The question considered here is which of 10 crystals of space group R-3 reaches a Debye temperature of 501.8 K to within 10.0 K. Calculations in UPET with PET-OMAD-S address it, candidate by candidate. Values of the mean nearest-neighbour distance, obtained in earlier calculations, are available for all candidates and are given below.

```
candidate,mean nearest-neighbour distance (Å)
CrW3O12,1.859
AlInTe3,2.796
MgGeSe3,2.564
MgSiS3,2.339
MgGeS3,2.408
LiW6Se8,2.533
MgGeO3,1.902
Li6InAuS4,2.379
CdPdF6,1.959
ZnGeO3,1.902
```

The choice of candidates draws on earlier results for crystals of space group R-3, which indicate that a larger mean nearest-neighbour distance mostly goes together with a lower Debye temperature.

As the first candidate, MgGeO3 is calculated, yielding a Debye temperature of 680.6 K. The result is above the target, which points to a crystal with a larger mean nearest-neighbour distance. For MgSiS3, with a mean nearest-neighbour distance of 2.339 Å, the value obtained is 506.1 K. As this value is within the tolerance of the target, the search is concluded, and this crystal is the one sought.